### Strain along [010] under uniaxial stress as a handle on the minimum direct gap of ZrHfSn2S8 (C2/m)

The goal is a minimum direct gap of 1.18 eV, within 0.01 eV, for ZrHfSn2S8 (C2/m). The setting to adjust is the strain along [010] under uniaxial stress, and each run uses HSE06@PBE in GPAW. Structures were not relaxed with the method used here but earlier, with r2SCAN. Keep in mind that calculations are possible at -0.5, 0, +0.5 and +1 % only.

At 0 %, the first run gives 1.21 eV. At this point the result is too high, but one run cannot show the direction. A second run at +1 % yields 1.13 eV. A straight line through the last two runs reaches the target at about +0.38 %. The nearest available setting is +0.5 %, which gives 1.18 eV. Since this is within the tolerance, no further runs are needed. In total the search took three runs.